This search covers 9 crystals of four elements. The target Debye temperature is 399 K, with a tolerance of 5 K. One candidate at a time is calculated with SevenNet-l3i5, using SevenNet.

The mean atomic mass of all candidates is already available. It is listed below.

```
candidate    structure  mean atomic mass (u)
Co2NiPd3Si3         Pm                  64.5
AlGaIn6N8           Cm                  56.1
Pb2SbAs3O12       P312                  52.9
Zn2Cd2Se3S          Pm                  78.1
Si4GeSnN8           P1                  29.7
Hf2NbMoN4        I-4m2                  75.2
Zn2GaAgS4       Pmn2_1                  54.6
La2AlBiO6          R-3                  61.0
Ti2NbAs2C         P3m1                  58.4
```

We use a rule from earlier results for crystals of four elements. In these crystals, the Debye temperature mostly falls as the mean atomic mass rises. So a higher mean atomic mass points to a lower Debye temperature.

AlGaIn6N8 is the first candidate. It gives a Debye temperature of 417 K. The result is too high. The search moves to a higher mean atomic mass. The next candidate is Ti2NbAs2C, at 58.4 u. It yields 398 K. This is within the tolerance of the target. This crystal is the one we were looking for.